Here we search among 10 crystals that contain zirconium for a crystal with a band gap of 2.02 eV, give or take 0.08 eV. Each candidate is calculated separately with HSE06+D3(BJ) in VASP. The geometry of each crystal was taken from a previous relaxation, which used r2SCAN+D3(BJ) as its method.

Before calculating anything, we collect the known mean atomic mass of every candidate in a table.

| candidate | structure | mean atomic mass (u) |
|---|---|---|
| Zr3TiSe8 | P-3m1 | 79.44 |
| ZrS2 | R-3m | 51.78 |
| ZrSi3S8 | P-3m1 | 36.00 |
| ZrSeS | P3m1 | 67.42 |
| Zr2Te5S | Pm | 106.56 |
| ZrHfTi2Te8 | P2/m | 115.52 |
| ZrTiSe4 | P2/m | 75.83 |
| ZrS3 | P2_1/m | 46.85 |
| ZrO2 | R-3m | 41.07 |
| ZrS2 | P6_3mc | 51.78 |

We can let earlier results guide the search. Among crystals that contain zirconium, those with a higher mean atomic mass have mostly shown a smaller band gap.

To get started, we calculate ZrSeS and obtain 1.33 eV. That falls short of the target, so we move to a lower mean atomic mass and calculate ZrS2 (R-3m) (51.78 u). The result is 1.62 eV. To bring the value up toward the target, we pick a crystal with a lower mean atomic mass, namely ZrS3 with 46.85 u. It yields 1.99 eV. With this result we have found the crystal we were after, and no further calculations are needed. In total, the search for 2.02 eV took three runs.